Finding a target substitution energy among mercury-doped crystals

Using PBE in VASP 6.6.1, we calculate the substitution energy of candidates from a set of 13 mercury-doped crystals, one at a time, until one lies within 0.300 eV of 2.680 eV.

Here are the changes in volume per atom of the candidates, all from earlier calculations.

```
candidate	crystal structure	defect	change in volume (%)
GaAlN2	C222	Hg-doped, −0.5% biaxial strain in the (110) plane, cell of 32 atoms	2.36
AlGaCu2S4	I-4	Hg-doped, cell of 32 atoms	2.15
ScGaCu2O4	P-3m1	Hg-doped, cell of 32 atoms	2.41
SrLi4S2Br2	P4/mmm	Hg-doped, cell of 36 atoms	2.00
La2AlGaO6	R-3	Hg-doped, cell of 40 atoms	3.85
Sc3InN4	I4/mmm	Hg-doped, cell of 32 atoms	0.70
Ti4AlGeC2	P-6m2	Hg-doped, −1.2% biaxial strain in the (0001) plane, cell of 32 atoms	0.66
Al3GaAsP3	Pmm2	Hg-doped, cell of 32 atoms	1.26
GaAlSb2	Cm	Hg-doped, −1.5% biaxial strain in the (11-20) plane, cell of 32 atoms	0.32
Na3BN2	P2_1/c	Hg-doped, cell of 24 atoms	9.57
AlGaSbAs	Cm	Hg-doped, cell of 32 atoms	0.90
LiAg2AsO4	I-42m	Hg-doped, cell of 32 atoms	1.69
Al3GaIn2N6	P3m1	Hg-doped, cell of 36 atoms	2.72
```

The choice is guided by what earlier results show for mercury-doped crystals: where the change in volume per atom is larger, the substitution energy is mostly higher as well.

The search begins with Hg-doped GaAlSb2. Its substitution energy is 0.968 eV.

Since the result is too low, the next candidate should have a larger change in volume per atom. We take Hg-doped LiAg2AsO4 (1.69 %) and get 0.362 eV.

The result for Hg-doped LiAg2AsO4 breaks the rule of thumb, a reminder that the change in volume per atom is not the only factor. The search continues. We are below the target. The next crystal, Hg-doped Al3GaIn2N6, has a larger change in volume per atom (2.72 %) and gives 6.009 eV.

A linear estimate from the last two results points to a change in volume per atom of roughly 2.11 %. The closest candidate left is Hg-doped AlGaCu2S4, at 2.15 %, which gives 2.885 eV.

Its value is close enough to 2.680 eV, which makes it the crystal we wanted. The search took four runs.